### Selection of a crystal from crystals of three elements by its band gap

For 8 crystals of three elements, the aim is to find one with a band gap of 1.09 eV (tolerance 0.10 eV). The band gap was obtained one candidate at a time, using vdW-DF-cx in SIESTA. All structures were relaxed with PBEsol before these calculations were carried out.

The mean atomic mass is already known for every candidate and is listed below.

```
candidate  structure  mean atomic mass (u)
Fe6PdPt       P4/mmm                 79.57
MgGeN2        Pna2_1                 31.24
Ge2SnN4           Pm                 45.71
TiTaN2          Amm2                 64.21
LiNbO3          R-3c                 29.57
LaAl3Au         I4mm                 83.37
ZrTa2C3        P-3m1                 81.53
NaZnAs        P4/nmm                 54.43
```

The choice was guided by a trend seen in earlier results for crystals of three elements: a higher mean atomic mass mostly comes with a smaller band gap.

For TiTaN2, taken as the first candidate, 0.00 eV is obtained. This is too low, so a crystal with a lower mean atomic mass is taken next: Ge2SnN4, with a mean atomic mass of 45.71 u. It gives 1.13 eV. This is therefore the crystal that was being looked for, with the target of 1.09 eV met within tolerance.